The aim is to find the biaxial strain in the (0001) plane at which WN (WC type) has a minimum optical phonon frequency of 224.7 cm⁻¹ to within 5.0 cm⁻¹, using CHGNet 0.3.0 in the chgnet package. The settings open to us are limited to 0, +1, +2 and +3 %.

Starting at +1 %, we obtain 265.5 cm⁻¹.
The value is above the target. With only one point the direction is unclear, so a second run at +3 % was made, giving 323.6 cm⁻¹.
From the last two runs, a linear estimate gives roughly -0.4 %. The run at 0 %, the closest available, yields 227.7 cm⁻¹.
That is within the tolerance of the target, so the search stops here.

For reference, the table below gives every run in the order it was made.

| strain (%) | min. optical phonon at Γ (cm⁻¹) |
|---|---|
| 1 | 265.5 |
| 3 | 323.6 |
| 0 | 227.7 |